Which of 12 crystals that contain antimony has a volume per atom of 24.84 Å³, within 0.50 Å³? The volume per atom is calculated with LDA in CP2K 2026.2, one candidate at a time.

The mean atomic mass of each candidate is already known and listed below.

\begin{tabular}{lrr}
\hline
candidate & structure & mean atomic mass (u) \\
\hline
Sb2As2Te3Se3 & C2/m & 101 \\
ScFeBiSbO6 & R3 & 53 \\
Ga4SbAs2P & P3m1 & 73 \\
ScNiSb & half-Heusler & 75 \\
Al3Sb2N & Imm2 & 56 \\
AlSbP2 & P-4m2 & 53 \\
Ga4SbAsP2 & I-4 & 67 \\
BSbN2 & P-3m1 & 40 \\
Sb3AsTe4Se2 & R3m & 111 \\
BSb & P-6m2 & 66 \\
Ga4In2Sb5N & P3m1 & 94 \\
GaSbAs2 & Cm & 85 \\
\hline
\end{tabular}

The search draws on a trend seen earlier for crystals that contain antimony: a higher mean atomic mass mostly comes with a larger volume per atom.

The search begins with Al3Sb2N, which gives 20.40 Å³. Too low. Next is ScNiSb, whose mean atomic mass is higher at 75 u. Result: 17.72 Å³. The result for ScNiSb moved away from the target, against the rule of thumb, so the mean atomic mass is not all that counts. The search continues. Since the value is below the target, the next candidate has a higher mean atomic mass: Sb2As2Te3Se3 at 101 u, giving 27.46 Å³. The last two results, on a straight line, place the target near a mean atomic mass of 94 u. We take Ga4In2Sb5N, the closest of the rest at 94 u, and obtain 26.89 Å³. To bring the value down, GaSbAs2 is chosen for its lower mean atomic mass of 85 u. It yields 24.87 Å³. The search therefore ends: this is the crystal sought.